Exercise: at which biaxial strain in the (010) plane does the volume per atom of NbVO5 (Cm) reach 13.514 Å³, within 0.030 Å³? Calculations with MACE-MPA-0 in MACE answer this. Only the settings -1.2, 0, +1.2 and +2.4 % can be used for runs.

The first run, at +2.4 %, gives 14.116 Å³.
Because stretching a crystal usually gives it more volume, a result that is too high calls for +1.2 % next. It gives 13.912 Å³.
A linear estimate gives about −1.1 %. The nearest setting that can be run is −1.2 %. It gives 13.507 Å³.
Close enough to 13.514 Å³, within the tolerance. Done.